Among 9 crystals of space group P2_1, we look for a minimum optical phonon frequency of 105.03 cm⁻¹, within 4.00 cm⁻¹. The minimum optical phonon frequency of each candidate is calculated in turn, with PET-MAD-S 1.6 in UPET.

For each candidate, the volume per atom is known from previous calculations. We list these values first.

| candidate | volume per atom (Å³) |
|---|---|
| GePb3C2 | 22.72 |
| Ru2SiGe | 13.75 |
| LiAgGeS3 | 21.39 |
| SiGe5 | 20.36 |
| W2Mo2BP | 14.03 |
| Ru2PS2Br | 16.40 |
| AlGaIn2N4 | 13.02 |
| HfWO4 | 10.86 |
| Pt2PN3 | 10.98 |

The search is guided by a trend seen in earlier results for crystals of space group P2_1, where a larger volume per atom mostly goes with a lower minimum optical phonon frequency.

Our first calculation is for GePb3C2, with a result of 37.12 cm⁻¹. The result is below the target, so the next candidate should have a smaller volume per atom. We take W2Mo2BP, whose volume per atom is 14.03 Å³, and get 97.64 cm⁻¹. A linear estimate from the last two results points to a volume per atom near 12.97 Å³. The closest remaining candidate is AlGaIn2N4 (13.02 Å³), which gives 104.12 cm⁻¹. This crystal is the one we were looking for, since its result lies within the tolerance of the target.